The biaxial strain in the (001) plane is sought at which BP (zinc blende) has a mean nearest-neighbour distance of 1.976 Å within 0.001 Å. Each run is a WC calculation in SIESTA. The choice of setting is restricted to 0, +0.8, +1.6 and +2.4 %.

At 0 %, the first result is 1.968 Å.

With the value too low and given that stretching a crystal usually moves its atoms apart, the next run uses +1.6 %. It gives 1.984 Å.

By a straight line through the last two results, the target lies at about +0.80 %. Run at the nearest setting, +0.8 %: 1.976 Å.

The target 1.976 Å is met within the tolerance, which ends the search after three runs.